Our question: which of 9 crystals of space group C2/m that contain oxygen has a formation energy of -2.820 eV/atom, within 0.050 eV/atom? We calculate the formation energy for one candidate at a time, with SCAN in VASP 6.6.1. The table below lists the mean nearest-neighbour distance for each candidate. These values come from earlier calculations.

```
candidate  mean nearest-neighbour distance (Å)
Sr2SO5                                   1.780
Ca2TaBiO6                                2.089
Pb2SO5                                   1.783
ZnSnO3                                   1.968
Sn2SO5                                   1.756
Ba2TaBiO6                                2.168
TaPb2BiO6                                2.123
WMoO6                                    1.894
Sr2TaBiO6                                2.126
```

We can use a trend seen in crystals of space group C2/m that contain oxygen. Those with a larger mean nearest-neighbour distance mostly have a lower formation energy. The first candidate is Sr2SO5. Its formation energy comes out at -2.572 eV/atom. Too high, so the next pick has a larger mean nearest-neighbour distance. That is WMoO6, at 1.894 Å, and it comes out at -2.127 eV/atom. WMoO6 did not behave as the rule of thumb predicts. Its result lies further from the target. So more than the mean nearest-neighbour distance is at play. On to the next step. Since the value exceeds the target, the next candidate should have a larger mean nearest-neighbour distance. This is Sr2TaBiO6, at 2.126 Å, which yields -2.777 eV/atom. We have found the crystal we were looking for. The search is over.